We wish to identify which of 10 crystals that contain cadmium comes within 5 GPa of a bulk modulus of 176 GPa. Each candidate is calculated separately in the unnamed code with r2SCAN.

For each candidate, the volume per atom is known from earlier calculations and is shown below.

```
candidate   structure  volume per atom (Å³)
CdSnO3            R3c                  12.4
ZnCd3SeS3        Amm2                  24.7
Cd5PbS6          C2/m                  21.3
Cd4S3O          Pm-3m                  18.6
Y3CdN           Pm-3m                  22.4
CdAsP      I2_12_12_1                  23.9
YCd3            Fm-3m                  22.7
MgCd5SeS5        P31m                  25.5
MgIn4CdO8       F-43m                  13.4
Zn3CdO4         Pm-3m                  10.7
```

Earlier results for crystals that contain cadmium show that those with a larger volume per atom mostly have a lower bulk modulus. We use this trend to guide our choice.

1. For the first run we choose CdAsP, and obtain 48 GPa.
2. Since the value is too low, the next candidate should have a smaller volume per atom. We take Zn3CdO4 (10.7 Å³) and find 178 GPa.

Since the value lies within the tolerance, this is the crystal we set out to find. In total the search required two runs.